Suppose we need a volume per atom of 13.52 Å³, within 0.80 Å³, and have 12 crystals that contain bromine to choose from. Using PBEsol+D3 in SIESTA 5.4.2, we calculate the volume per atom of one candidate after another. This table lists the known mean atomic mass of each candidate.

```
candidate          mean atomic mass (u)
SnH5CI2BrN2 (Pm)                   41.5
LaB2BrO4 (P-1)                     38.1
Cs3BrCl2 (P-3m1)                   91.6
LiAsBr4 (C2/m)                     66.9
MgBr2 (CdI2 type)                  61.4
NaBr (rock salt)                   51.4
Na3BrCl2 (P-3m1)                   36.6
CsNaGeBr6 (F-43m)                  78.7
Rb2SnBr6 (Fm-3m)                   85.5
SnH5CIBr2N2 (Pm)                   37.5
BiSBr (Pnma)                      107.0
La2B4BrClO8 (P1)                   35.3
```

In earlier results for crystals that contain bromine, the volume per atom mostly rises with the mean atomic mass, so a higher mean atomic mass points to a larger volume per atom. This guides our choice. Candidate one is MgBr2, and its volume per atom is 25.81 Å³. The result is above the target, so we move to a lower mean atomic mass. The crystal La2B4BrClO8, at 35.3 u, gives 13.24 Å³. This crystal meets the target within the tolerance, and the search ends after two runs.